# Screening crystals that contain cadmium for a chosen value of the shear modulus

Among 10 crystals that contain cadmium, the aim is to find one with a shear modulus of 12.5 GPa, within 1.0 GPa, calculating one candidate at a time with MACE-MPA-0 in MACE.

Earlier calculations give the formation energy of each candidate, as listed below.

| candidate | structure | formation energy (eV/atom) |
|---|---|---|
| MgCdSn2O6 | Cm | -1.8376 |
| ZnGa2In2CdO8 | Pm | -1.7268 |
| ZnCdO2 | P-4m2 | -1.3333 |
| CdCu2GeTe4 | P1 | -0.1648 |
| CdSnO3 | C2/m | -1.5064 |
| MgZn3Cd3O7 | Cm | -1.5363 |
| MgCdO2 | Pm | -1.9107 |
| CaZn10Cd | P6/mmm | -0.0650 |
| Mg3ZnCd2O6 | C2/m | -1.9857 |
| Cd4TeSe3 | P-43m | -0.5864 |

Within crystals that contain cadmium, earlier results show that the shear modulus is mostly lower where the formation energy is higher. This tendency guides the selection. For CdSnO3, the first candidate, the shear modulus comes out as 25.6 GPa. Next comes Cd4TeSe3, chosen for its higher formation energy of -0.5864 eV/atom because the last result was too high, and it yields 13.2 GPa. Since the result is close enough to the target of 12.5 GPa, this is the crystal sought, found after two runs.